### Selecting among crystals of space group Cm by their Young's modulus

We searched 12 crystals of space group Cm for a Young's modulus of 192.6 GPa (within 7.0 GPa). The Young's modulus of each candidate was computed in turn with PET-MAD-S 1.6+D3(BJ) in UPET 0.3.1.

The following table collects the mean nearest-neighbour distance for each candidate, as obtained in earlier calculations.

| candidate | mean nearest-neighbour distance (Å) |
|---|---|
| CaCu2SiSeS3 | 2.257 |
| Al2GaIn3N6 | 1.971 |
| GaInSeS | 2.445 |
| YSc5InN7 | 2.228 |
| YGa4InN6 | 1.982 |
| ScB7N8 | 1.472 |
| Hf2TiSi3C6 | 1.940 |
| Al4GaAs5 | 2.445 |
| Ge2Sn2Se7S | 2.575 |
| Hf4PtSe2S8 | 2.510 |
| Bi2Sb2Te5Se | 2.967 |
| Bi2Sb2Te3S3 | 2.806 |

For crystals of space group Cm, earlier results indicate that the Young's modulus is mostly lower where the mean nearest-neighbour distance is larger. We rely on this when choosing candidates. For Hf4PtSe2S8, the first candidate, we obtain 53.3 GPa. The value lies below the target, so we move to Hf2TiSi3C6, whose smaller mean nearest-neighbour distance of 1.940 Å should help. It gives 195.2 GPa. This is close enough to 192.6 GPa to satisfy the tolerance, and we take this crystal as the result.